# Share of Al replaced by Ga as a control of the formation energy in Al4PN3 (Pm)

We determine the share of Al replaced by Ga at which the formation energy of Al4PN3 (Pm) reaches −0.52 eV/atom, within 0.03 eV/atom, using r2SCAN calculations in VASP. Calculations are available only at 0, 25, 50, 75 and 100 %.

The calculation at 0 %, the starting point, gives −1.20 eV/atom.

Because the first run, at the end of the range, produced a value below the target, the search continued on the only side left. The run at 50 % gave −0.82 eV/atom.

Drawing a straight line through the last two results gives about 89 % for the target. At 100 %, the nearest setting available, the result is −0.43 eV/atom.

With the target bracketed by 50 % and 100 %, the next calculation is at 75 %, yielding −0.60 eV/atom.

Although −0.52 eV/atom falls between the results for the adjacent settings 75 % and 100 %, neither lies within the tolerance. The closest result is −0.60 eV/atom, from 75 %. A linear estimate between the two places the target at about 87 %.

The following table summarizes all runs in the order in which they were carried out.

| share replaced (%) | formation energy (eV/atom) |
|---|---|
| 0 | −1.20 |
| 50 | −0.82 |
| 100 | −0.43 |
| 75 | −0.60 |